Screening crystals that contain silver for a target bulk modulus

Among 15 crystals that contain silver, I looked for one with a bulk modulus of 148.4 GPa within 4.0 GPa, calculating the bulk modulus with PET-OMat-S in UPET for one candidate at a time. Table 1 lists the formation energy of each candidate, taken from earlier calculations.

```
candidate       structure  formation energy (eV/atom)
ZrAgGe             I4/mmm                     -0.4698
YCoAgB2             I-4m2                     -0.0761
CuAgAs2S2          Pmn2_1                     -0.1161
Al8AgAu4Pt3            P1                     -0.5738
LiAgPtH2             C2/c                     -0.2149
MgTiTlAg            F-43m                      0.0570
CoAg            NiAs type                      0.4370
LiMgAgTe2            C2/m                     -0.3820
Ni3Ag2Ru5            Cmmm                      0.4500
CuAgPt       half-Heusler                      0.2418
AlIn3Ag4Se8            C2                     -0.4742
Co3NiCu3Ag          P-6m2                      0.2225
InAgSn               P3m1                      0.0265
Cu2AgRh              P3m1                      0.1258
NiCu2Ag             P-3m1                      0.1298
```

For crystals that contain silver, previous results indicate that the bulk modulus is mostly higher when the formation energy is higher. This guided my selection.

I started the search with Ni3Ag2Ru5, whose bulk modulus came out as 203.3 GPa.

The result lies above the target, which calls for a lower formation energy. I took Cu2AgRh, at 0.1258 eV/atom, and its calculation gave 144.8 GPa.

The crystal thus meets the criterion, and the search was complete after two runs.